Calculations with r2SCAN in the unnamed plane-wave code were used to establish at which share of Ta replaced by V the lattice parameter a of Ta2O5 (C2/c) comes to 12.59 Å, with a tolerance of 0.05 Å. Runs can be carried out at 0, 25, 50, 75 and 100 % and at no other settings.

The search was started at 0 %, where a value of 12.82 Å was obtained. A value that was too high was obtained with the first run, which used an extreme setting. Settings on one side only are left to be tried. 50 % was run next and yielded 12.37 Å. From a straight line through the last two points, the target is expected at approximately 26 %, so the nearest available setting, 25 %, was used next, giving 12.60 Å. With 12.60 Å at 25 %, the target is met, and the search ends after three runs.